### A search for a wanted formation energy among crystals that contain boron

This search covers 11 crystals that contain boron. The target formation energy is -0.753 eV/atom, with a tolerance of 0.040 eV/atom. One candidate at a time is calculated with r2SCAN+D3(BJ), using VASP 6.6.1.

The table below gives the volume per atom for each candidate. These values come from earlier calculations.

```
candidate,structure,volume per atom (Å³)
Al3B5As8,P3m1,16.76
Al4B4PN7,Pmm2,12.16
B4AsN3,P-6m2,11.41
Sc2AlB3N6,P3m1,10.60
B2PN,Amm2,12.47
InB5N6,P3m1,10.57
AlB4As2N3,Cm,13.33
ScB5N6,P3m1,10.45
InBAsN,Amm2,19.32
B6AsN5,Amm2,10.13
AlGa2B3N6,P3m1,9.86
```

We use a rule from earlier results for crystals that contain boron. In these crystals, the formation energy mostly rises with the volume per atom. So a larger volume per atom points to a higher formation energy. First, AlB4As2N3 is calculated. Its formation energy is -0.394 eV/atom. Since the result is too high, the next candidate has a smaller volume per atom. It is B6AsN5, whose volume per atom is 10.13 Å³. The calculation gives -0.719 eV/atom. The value meets the target of -0.753 eV/atom. The search ends with this crystal.